**Target minimum direct gap within a set of crystals of two elements**

Goal: find which of 12 crystals of two elements has a minimum direct gap of 12.225 eV, within 0.400 eV. Candidates are calculated one at a time with HISS+SOC in the unnamed plane-wave code.

Known volume per atom of the candidates, from earlier calculations:

| candidate | structure | volume per atom (Å³) |
|---|---|---|
| SrO | rock salt | 16.93 |
| HfS2 | Pca2_1 | 19.64 |
| GeSe2 | I-42d | 27.80 |
| GeTe | R3m | 27.87 |
| TiS2 | Pca2_1 | 17.02 |
| WO3 | ReO3 type | 13.32 |
| ZrS2 | Pca2_1 | 19.93 |
| BaO | P6_3/mmc | 24.51 |
| PbO | rock salt | 17.32 |
| CdO | wurtzite | 15.99 |
| BeO | wurtzite | 6.76 |
| BeO | rock salt | 5.82 |

For crystals of two elements, earlier results link a larger volume per atom mostly to a smaller minimum direct gap. The next candidate is chosen accordingly. The first candidate is ZrS2, with a minimum direct gap of 2.409 eV. Below target. The next candidate, BeO (rock salt), has a smaller volume per atom of 5.82 Å³ and gives 12.270 eV. This crystal is therefore the one looked for. Search complete after two runs.